The transverse speed of sound of crystals with the cubic perovskite structure compared with a target value

The task is to find, among 8 crystals with the cubic perovskite structure, one with a transverse speed of sound of 3.84 km/s, to within 0.05 km/s. Each candidate is calculated separately with WC in Quantum ESPRESSO 7.5.

The table below lists the mean nearest-neighbour distance of each candidate, taken from earlier calculations.

| candidate | mean nearest-neighbour distance (Å) |
|---|---|
| TiGeO3 | 2.08 |
| SrSnO3 | 2.20 |
| KCdF3 | 2.38 |
| SrTiO3 | 2.11 |
| SrHfO3 | 2.23 |
| KZnF3 | 2.20 |
| KMgF3 | 2.16 |
| SrZrO3 | 2.24 |

For crystals with the cubic perovskite structure, previous results suggest a simple guide: where the mean nearest-neighbour distance is larger, the transverse speed of sound is mostly lower. The candidates are picked with this in mind. First calculated is KCdF3, and the result is 2.32 km/s. Since the result lies below the target, we turn to a crystal with a smaller mean nearest-neighbour distance. This is SrSnO3, at 2.20 Å, and it gives 3.86 km/s. The search ends with SrSnO3, whose value of 3.86 km/s meets the target of 3.84 km/s. It took two runs.